# Searching point defects in crystals that contain arsenic for a target change in volume per atom

The aim here is to find, among 12 point defects in crystals that contain arsenic, one with a change in volume per atom of 2.53 % to within 0.20 %. Each candidate gets its own PET-MAD-S 1.6 calculation in UPET, one after the other. From previous calculations we know the distance to the site's neighbours for every candidate. Here they are:

```json
[
  {"candidate": "ZnSnAs2", "crystal structure": "I-42d", "defect": "Pb-doped, cell of 32 atoms", "mean distance to neighbours (Å)": 2.71},
  {"candidate": "Al2Ga3As2P3", "crystal structure": "Cm", "defect": "Se-doped, cell of 30 atoms", "mean distance to neighbours (Å)": 2.53},
  {"candidate": "GaIn2As3", "crystal structure": "Imm2", "defect": "Si-doped, cell of 30 atoms", "mean distance to neighbours (Å)": 2.49},
  {"candidate": "Sr3Ge2As4", "crystal structure": "P2_1/c", "defect": "S-doped, cell of 36 atoms", "mean distance to neighbours (Å)": 2.41},
  {"candidate": "Ga2AsN", "crystal structure": "P-4m2", "defect": "Se-doped, cell of 32 atoms", "mean distance to neighbours (Å)": 2.57},
  {"candidate": "Al3In2As3P2", "crystal structure": "R3m", "defect": "Te-doped, cell of 30 atoms", "mean distance to neighbours (Å)": 2.74},
  {"candidate": "GaInAsN", "crystal structure": "R3m", "defect": "Cd-doped, cell of 28 atoms", "mean distance to neighbours (Å)": 2.35},
  {"candidate": "Ta2Nb2AsP3", "crystal structure": "Pmm2", "defect": "16.7% Si", "mean distance to neighbours (Å)": 2.56},
  {"candidate": "In2B2AsP3", "crystal structure": "Pm", "defect": "Ge-doped, cell of 32 atoms", "mean distance to neighbours (Å)": 2.34},
  {"candidate": "Ga3In4AsP6", "crystal structure": "Cm", "defect": "25% Pb", "mean distance to neighbours (Å)": 2.67},
  {"candidate": "Na5Cd2As3", "crystal structure": "I4/mmm", "defect": "10% Ba", "mean distance to neighbours (Å)": 3.37},
  {"candidate": "WMoAs2P2", "crystal structure": "Cm", "defect": "25% Te", "mean distance to neighbours (Å)": 2.67}
]
```

For point defects in crystals that contain arsenic, past results suggest that a larger change in volume per atom usually comes with a larger distance to the site's neighbours. We pick candidates with that in mind.

The first candidate is Ta2Nb2AsP3 with 16.7% Si, and it gives 0.79 %. Too low. Going to a larger distance to the site's neighbours, we tried Te-doped Al3In2As3P2 (2.74 Å) and got 2.49 %. That matches the target of 2.53 %, so this crystal is our answer and the search is done.